We want to find the share of Nb replaced by Mo at which Ta2Nb3WC3N3 (P31m) attains a density of 11.81 g/cm³, to within 0.04 g/cm³. This is done with a series of calculations using PET-OMat-S in UPET 0.3.1. For this question we are restricted to runs at 0, 33.3, 66.7 and 100 %.

The first run, at 100 %, gives 12.11 g/cm³. The first run already used a setting at one end of the available range, and its value came out too high. Only settings on one side of it are therefore left to try, so the search moves on to 66.7 %, which gives 11.90 g/cm³.

The previous step moved toward the target without reaching it. We therefore continue to 33.3 %, where the result is 11.68 g/cm³. The search ends without a suitable setting. The results for the neighbouring settings 33.3 % and 66.7 % lie on either side of the target of 11.81 g/cm³, but neither falls within the tolerance. The closer of the two is 66.7 %, with 11.90 g/cm³, and a straight line between the two results would reach the target at about 53 %.